### Screening crystals that contain selenium by density

I look for a density of 6.431 g/cm³, within 0.100 g/cm³, among 11 crystals that contain selenium. The calculations are done with PBEsol in VASP, one crystal at a time. The table below lists the mean atomic mass of each candidate, which is already known.

\begin{tabular}{lrr}
\hline
candidate & structure & mean atomic mass (u) \\
\hline
ZnCdHgSe3 & P3m1 & 103 \\
GaIn2Cu3Se3S3 & P31m & 69 \\
Mg2Zn3SeS4 & R3m & 45 \\
Hg3PbSe4 & P-43m & 141 \\
Zn3Be3Se5S & P3m1 & 54 \\
SnSe2 & Pbca & 92 \\
V2SeS & Imm2 & 53 \\
In4SeSO4 & Pmmm & 63 \\
MgGa2Te2Se2 & C2 & 82 \\
CdHgTeSe & I-4m2 & 130 \\
Hg4TeSe2S & Pm & 140 \\
\hline
\end{tabular}

Earlier results tell me that, for crystals that contain selenium, the density mostly follows the mean atomic mass. This guides which candidate I try next.

I start with In4SeSO4, whose density comes out at 6.064 g/cm³. Since the value lies below the target, I choose a crystal with a higher mean atomic mass. This is GaIn2Cu3Se3S3 (69 u), which gives 5.234 g/cm³. The result for GaIn2Cu3Se3S3 moved away from the target, against the rule of thumb, so the mean atomic mass is not all that matters. I carry on with the search. Since the value lies below the target, I choose a crystal with a higher mean atomic mass. This is SnSe2 (92 u), which gives 5.411 g/cm³. The result is too low. The next candidate should have a higher mean atomic mass, so I take CdHgTeSe, with 130 u, and obtain 6.858 g/cm³. Too high, then. I move to ZnCdHgSe3, whose mean atomic mass is lower at 103 u, and get 6.431 g/cm³. This is close enough to the target of 6.431 g/cm³, so I stop here with this crystal after five runs.